**Searching crystals that contain tin for a crystal with the minimum direct gap I need**

Out of 15 crystals that contain tin, which one has a minimum direct gap of 1.94 eV within 0.10 eV? Candidates are calculated one at a time with HSE06 in VASP 6.6.1 to answer this. These calculations start from structures that had already been relaxed with r2SCAN.

Below are the candidates together with their mean atomic mass, which is known already.

\begin{tabular}{lrr}
\hline
candidate & structure & mean atomic mass (u) \\
\hline
TiGe2SnO6 & Fm-3m & 40.8 \\
ZrTiSn2O6 & R3m & 47.3 \\
ZrTiSn2O6 & Fm-3m & 47.3 \\
Sn3PbO8 & Immm & 57.6 \\
Sr2HfSnO6 & C2/m & 56.8 \\
Si5Ge6Sn3 & R3m & 66.6 \\
Ti3SnPb2O9 & P4/mmm & 54.7 \\
Si3Sn & Fmm2 & 50.7 \\
BeAg2SnSe4 & I-42m & 82.4 \\
SnSiO4 & P312 & 35.1 \\
Ge4Sn3Te6Se & Cm & 106.5 \\
SnTe & zinc blende & 123.2 \\
TiSn3Se2S6 & C2 & 62.9 \\
Cu2HgSnSe4 & I-42m & 95.3 \\
K2HgSnTe2S2 & Fmm2 & 89.6 \\
\hline
\end{tabular}

Since earlier results for crystals that contain tin show that a higher mean atomic mass mostly comes with a smaller minimum direct gap, that relation is used to decide which candidate to try. First up is Cu2HgSnSe4, with a result of 0.32 eV. As the result lies below the target, the search continues with TiSn3Se2S6, where the mean atomic mass is lower at 62.9 u, and obtains 0.95 eV. Being too low, this calls for a candidate with a mean atomic mass that is lower. ZrTiSn2O6 (Fm-3m), at 47.3 u, gives 2.69 eV. Drawing a straight line through the two most recent results suggests a mean atomic mass near 54.0 u, so the next candidate is Ti3SnPb2O9, with 54.7 u, which yields 2.36 eV. Being too high, this calls for a candidate with a mean atomic mass that is higher. Sn3PbO8, at 57.6 u, gives 1.87 eV. That matches the target of 1.94 eV, and the search ends after five runs.